### Searching among crystals that contain strontium for a given Debye temperature

Which of 11 crystals that contain strontium has a Debye temperature of 535.7 K, within 10.0 K? The Debye temperature is calculated with rigid-ion Morse in LAMMPS 22 Jul 2025, one candidate at a time.

The mean atomic mass of each candidate is already known:

```
candidate,structure,mean atomic mass (u)
Ba3Sr2CaO6,P-62m,60
SrCaO2,P4/nmm,40
Sr6GeO8,Fm-3m,48
SrMg3O4,Pm-3m,28
SrCa4O5,C2/m,33
SrCaO2,R-3m,40
Ba2SrO3,Cmcm,68
Sr4CaO5,I4/m,47
BaSrTiSnO6,P4/nmm,49
Ba2SrZr3O9,Cmmm,52
Sr3MgO4,P4/mmm,44
```

In earlier results for crystals that contain strontium, mean atomic mass and Debye temperature mostly move in opposite directions, a higher mean atomic mass coming with lower values of Debye temperature. The next candidate is chosen accordingly.

The first candidate is Sr4CaO5, with a Debye temperature of 400.2 K. The value is too low, so SrCa4O5 is tried next for its lower mean atomic mass of 33 u. It gives 538.3 K. The search therefore ends here with the crystal sought.